### Share of Se replaced by Te required for a target volume per atom in GaAg2BSe4 (I-4)

The aim is to find the share of Se replaced by Te at which the volume per atom of GaAg2BSe4 (I-4) reaches 25.37 Å³, within 0.30 Å³. This is determined from PBEsol calculations in GPAW. No runs can be made at settings other than 0, 25, 50, 75 and 100 %.

A first run at 25 % yields 22.42 Å³.

Too low so far. To find out which way to go, a second run is made at 75 %, with the result 25.17 Å³. This meets the target within the tolerance. The search ends after two runs.